# MoAs2 (C2/m): lattice parameter b against share of Mo replaced by Ta

Problem: find the share of Mo replaced by Ta at which the lattice parameter b of MoAs2 (C2/m) reaches 3.290 Å within 0.001 Å. The lattice parameter b is calculated with PBEsol in VASP. Calculations are available only at the following settings: 0, 8.33, 16.67 and 25 %.

Run 1: at 25 %, result 3.307 Å. With 16.67 %, the next run gives 3.303 Å. This setting was chosen because the first run, made at the outermost available setting, gave a value above the target, which leaves settings on one side only. The last step moved in the right direction but not far enough, so the next run is at 0 %, further on. It gives 3.281 Å. From the last two runs a linear estimate gives about 6.8 %, so the next run is at 8.33 %, the nearest setting to it. It returns 3.290 Å. The tolerance is met, and no further runs are needed. The search took four runs.